In this section I look for the pressure that brings the density of VNi3 (I4/mmm) to 8.91 g/cm³, within 0.01 g/cm³, with calculations done in VASP 6.6.1 at the PBEsol level. Only the settings 0, 1.5, 3, 4.5 and 6 GPa were available for the runs.

At 0 GPa, the first calculation gives 8.76 g/cm³. It is known that pressure raises the density. As the current value was too low, this pointed towards 1.5 GPa, and that run returned 8.81 g/cm³. The last two runs give a straight line that meets the target at roughly 4.5 GPa, and the run at the closest available setting, 4.5 GPa, gives 8.92 g/cm³. That is within the tolerance, so this run concluded the search.